At which biaxial strain in the (001) plane does the volume per atom of SiGeSn2O8 (P2/m) come to 10.35 Å³, within 0.02 Å³? We answer this with calculations using MACE-MPA-0 in MACE 0.3.16. Only the settings -3, -2, -1 and 0 % were available for the calculations.

We start at 0 %, which gives 10.67 Å³. The value so far is too high. Since stretching a crystal usually gives it more volume, the next setting should lie on the side that corrects this, so we try -1 %, which gives 10.57 Å³. The straight line through the last two points meets the target at roughly -3.2 %. At -3 %, the closest available setting, the result is 10.36 Å³. Since the result now agrees with the target within the tolerance, no further runs are needed.